**Density of states near the Fermi level of ZrTi (CsCl type) as a function of pressure**

We search for the pressure that brings the density of states near the Fermi level of ZrTi (CsCl type) to 1.913 states/eV per atom within 0.030 states/eV per atom, using PBE in Quantum ESPRESSO. The available runs cover 0, 5, 10 and 15 GPa and no settings in between.

Starting at 0 GPa, the result is 2.196 states/eV per atom. The search opens at the extreme end of the range, and the result there is too high. That leaves settings on one side only. We run 10 GPa next and obtain 1.834 states/eV per atom.

With the target bracketed by 0 GPa and 10 GPa, the next setting is 5 GPa. It returns 2.003 states/eV per atom. This search ends without a qualifying setting. The neighbouring settings 5 GPa and 10 GPa bracket the target of 1.913 states/eV per atom, and neither falls within the tolerance. The closest result belongs to 10 GPa, at 1.834 states/eV per atom. Linear interpolation between the two results gives about 7.7 GPa for the target.